Using PBEsol in SIESTA, I searched for the thickness of a film with (100) faces at which TiNiSi2 (Pmn2_1) has a surface energy of 1.694 J/m², within 0.007 J/m². Settings other than 3.8, 5.7, 7.6 and 9.5 Å could not be run, so only those values are covered.

At 7.6 Å, the first calculation comes out at 1.727 J/m². Since the value is too high and a single point gives no direction, I tried 3.8 Å next, which gives 1.830 J/m². That step went the wrong way, so the next run is at 9.5 Å, on the other side. It gives 1.694 J/m². Close enough: the result is within tolerance, and three runs were needed in total.